Which of these 15 crystals of space group I4/m has a mean nearest-neighbour distance of 2.03 Å, to within 0.03 Å? We find out by calculating candidates one after another with r2SCAN in VASP 6.6.1. The table gives the mean atomic mass of each candidate, which is known in advance.

\begin{tabular}{lr}
\hline
candidate & mean atomic mass (u) \\
\hline
Sr2HfTaO6 & 63.07 \\
Li6I3N & 43.63 \\
Mg5TeS4 & 37.74 \\
Cd4HgO5 & 73.02 \\
V4CrN5 & 32.58 \\
AlPd4 & 90.53 \\
Ba2ZrPbO6 & 66.91 \\
Sr2ZrTiO6 & 41.03 \\
Ta4N5 & 88.20 \\
Ag4Mo & 105.49 \\
Pd4Mo & 104.33 \\
Ti5Te4 & 83.30 \\
YAl4N5 & 26.69 \\
CaWPb2O6 & 73.43 \\
Sr2CuSeO6 & 41.38 \\
\hline
\end{tabular}

Within crystals of space group I4/m, the mean nearest-neighbour distance is mostly larger when the mean atomic mass is higher, based on earlier results. We lean on that here. Starting with Ti5Te4, we get a mean nearest-neighbour distance of 2.80 Å. Since the value is too high, we try YAl4N5, which has a lower mean atomic mass of 26.69 u. Result: 1.97 Å. A straight line through the last two results puts the target at a mean atomic mass of about 30.78 u. Of the crystals left, V4CrN5 comes nearest, at 32.58 u, and it gives 2.01 Å. The search ends here after three runs: V4CrN5 gives 2.01 Å, within tolerance of the target of 2.03 Å.